I wanted to know at which thickness of a film with (100) faces the mean nearest-neighbour distance of W2MoSi6 (C2/m) reaches 2.5178 Å, within 0.0030 Å. I answered this with calculations using PBE in VASP 6.6.1. The answer has to come from runs at 3.9, 7.9, 11.8 and 15.7 Å, as I cannot run at any other setting.

I started at 7.9 Å, which gives 2.5534 Å. That is too high, and one run does not show which way to go, so I made a second run at 11.8 Å. It gives 2.5695 Å. The last step went the wrong way, so I ran 3.9 Å, on the other side. It gives 2.5186 Å. With this result the search is finished, after three runs in total.